Which of 12 crystals that contain arsenic has a maximum zone-centre phonon frequency without LO shift of 448 cm⁻¹, within 9 cm⁻¹? We calculate the maximum zone-centre phonon frequency without LO shift with PBE+D3(BJ) in GPAW 26.7.0, one candidate at a time.

The table below gives the mean nearest-neighbour distance for each candidate, taken from earlier calculations.

| candidate | mean nearest-neighbour distance (Å) |
|---|---|
| SbAsP2 (P1) | 2.426 |
| GaAlAs2 (P3m1) | 2.460 |
| InAs (zinc blende) | 2.643 |
| AsPSe3 (C2/m) | 2.469 |
| Ga2SbAs (P3m1) | 2.522 |
| Al3AsP2 (P3m1) | 2.377 |
| AlBAs2 (P-6m2) | 2.193 |
| MgZnAsCl (P3m1) | 2.464 |
| PtAs2 (I4/mmm) | 2.711 |
| Zn2AsI (R3m) | 2.480 |
| GaAs (wurtzite) | 2.466 |
| As2Se3 (C2/m) | 2.537 |

For crystals that contain arsenic, earlier results suggest that the maximum zone-centre phonon frequency without LO shift is mostly lower where the mean nearest-neighbour distance is larger. We use this as a guide.

First, PtAs2 is calculated, with a result of 173 cm⁻¹. Since the result is below the target, the next candidate should have a smaller mean nearest-neighbour distance. We choose Al3AsP2 (2.377 Å), which gives 443 cm⁻¹. That is within the tolerance, so the search ends with this crystal.